### Picking a crystal from the films that contain fluorine by its ionisation energy

Target: an ionisation energy of 9.4 eV, within 0.2 eV, among 11 films that contain fluorine. Calculations are HSEsol in VASP 6.6.1, one candidate per run. Geometries: relaxed earlier with PBEsol, then kept fixed for these calculations.

Earlier calculations give the following band gaps for the candidates:

| candidate | crystal structure | film | band gap (eV) |
|---|---|---|---|
| NaAgH2F4(010) | C2/m | 5.3 Å | 4.78 |
| MgFeF4(100) | Cmmm | 10.0 Å | 2.25 |
| Ca2HF3(010) | – | 7 Å, H at the surface | 5.66 |
| Sr2Zn2SbAsF2(100) | – | 8 Å, Sb at the surface | 1.09 |
| Ca2SF2(11-20) | – | 10 Å, Ca at the surface | 4.00 |
| Sr2Zn2BiAsF2(100) | – | 8 Å, Bi at the surface | 0.67 |
| PbF2(001) | P2_12_12_1 | 4.0 Å | 6.16 |
| Ca2BrF3(010) | – | 7 Å, Br at the surface | 6.47 |
| SrF2(111) | fluorite | 13.3 Å | 8.32 |
| CaF2(010) | – | 7 Å, F at the surface | 8.43 |
| Ca2ClF3(010) | – | 7 Å, Cl at the surface | 7.47 |

Earlier results for films that contain fluorine show that those with a larger band gap mostly have a higher ionisation energy. I use this to choose the next candidate. First run: Ca2ClF3(010), with an ionisation energy of 9.1 eV. To bring the value up I chose SrF2(111), whose band gap of 8.32 eV is larger. Its result is 9.4 eV. That matches 9.4 eV within tolerance, so I have my crystal.